Maximum zone-centre phonon frequency without LO shift across crystals that contain antimony: search for a target value

Goal: a maximum zone-centre phonon frequency without LO shift of 286 cm⁻¹ (tolerance 20 cm⁻¹) among 13 crystals that contain antimony. Method: PET-MAD-S 1.6 in UPET 0.3.1, one candidate per run. Known mean atomic mass of the candidates:

| candidate | structure | mean atomic mass (u) |
|---|---|---|
| Ba4BiSb | I4mm | 147 |
| Li2PdSb | F-43m | 61 |
| GaB6Sb2As5 | R3m | 54 |
| Ga5Sb4N | I-4 | 85 |
| Al3Sb2As | Imm2 | 67 |
| Al2InSbN4 | Pm | 43 |
| GaIn3Sb4 | Pmm2 | 113 |
| GaSbTe2Se | Imm2 | 105 |
| NaSbF4 | R-3m | 37 |
| Cs2Mg2SbP | P4mm | 78 |
| CaHfSb2S2 | P4mm | 88 |
| AlGa3Sb2N2 | Cm | 63 |
| Au2PbSb2 | Cmcm | 169 |

For crystals that contain antimony, earlier results show that a higher mean atomic mass mostly goes with a lower maximum zone-centre phonon frequency without LO shift, and I choose the next candidate on that basis.

1. My first calculation was for Al2InSbN4. It gave 751 cm⁻¹.
2. The result is above the target. Next came Ba4BiSb, with a higher mean atomic mass of 147 u, which gave 106 cm⁻¹.
3. Linear estimate: mean atomic mass of about 118 u. Nearest remaining candidate: GaIn3Sb4, 113 u. Result: 201 cm⁻¹.
4. From a straight line through the last two results, the target lies at a mean atomic mass of about 83 u. The run for Ga5Sb4N, the nearest remaining candidate at 85 u, gave 486 cm⁻¹.
5. By a linear estimate from the last two results, the target corresponds to a mean atomic mass near 105 u. The closest candidate left is GaSbTe2Se, at 105 u. It gave 151 cm⁻¹.
6. A straight line through the last two results puts the target at a mean atomic mass of about 97 u. Of the remaining candidates, CaHfSb2S2 comes nearest (88 u), and it gave 290 cm⁻¹.

With this result inside the tolerance, I have found the crystal, after six runs.